The task is to find, among 14 crystals of two elements, one with an elastic constant C12 of 21.1 GPa to within 4.0 GPa. Candidates are calculated one by one with r2SCAN+D4 in VASP. The mean nearest-neighbour distance of each candidate is known from earlier calculations and is listed below.

| candidate | mean nearest-neighbour distance (Å) |
|---|---|
| MgSe (zinc blende) | 2.5635 |
| AlP (zinc blende) | 2.3624 |
| CdSe (zinc blende) | 2.6480 |
| LaSb (rock salt) | 3.2696 |
| MgI2 (R-3m) | 2.9223 |
| InP (zinc blende) | 2.5482 |
| AlN (zinc blende) | 1.8860 |
| BiSe (P-3m1) | 2.9257 |
| MgS (zinc blende) | 2.4399 |
| InN (zinc blende) | 2.1610 |
| CdS (rock salt) | 2.7186 |
| CaTl (CsCl type) | 3.3336 |
| GaS (R-3m) | 2.3301 |
| Al2Au (antifluorite) | 2.5923 |

Earlier results for crystals of two elements show that those with a larger mean nearest-neighbour distance mostly have a lower elastic constant C12. This guides the choice of candidate.

AlN is taken first. Its elastic constant C12 is 166.4 GPa.

With the result above the target, LaSb follows, having a mean nearest-neighbour distance of 3.2696 Å, which is larger. Its result is 16.3 GPa.

With the result below the target, BiSe follows, having a mean nearest-neighbour distance of 2.9257 Å, which is smaller. Its result is 28.6 GPa.

The mean nearest-neighbour distance of the wanted crystal should lie between 2.9257 Å and 3.2696 Å, on the evidence of the results so far and the rule behind the search. No untried candidate is to be found there, so the search stopped after three runs. The nearest result was 16.3 GPa, for LaSb.